The aim here is to find the biaxial strain in the (100) plane at which the density of SiO2 (rutile) reaches 4.32 g/cm³, within 0.01 g/cm³. The calculations use PBEsol in VASP. Calculations were possible only at -2, -1, 0, +1 and +2 %.

At 0 %, the first calculation gives 4.23 g/cm³. The value so far is too low. Since stretching a crystal usually lowers its density, the next setting should lie on the side that corrects this, so we try -1 %, which gives 4.27 g/cm³. Going by a straight line through the last two runs, the target lies at about -2.3 %. So the next run is at -2 %, the nearest possible setting, which gives 4.32 g/cm³. The result is within the tolerance, so the search is complete after three runs in total.

The runs discussed so far are summarised below in the order in which they were performed.

| strain (%) | density (g/cm³) |
|---|---|
| 0 | 4.23 |
| -1 | 4.27 |
| -2 | 4.32 |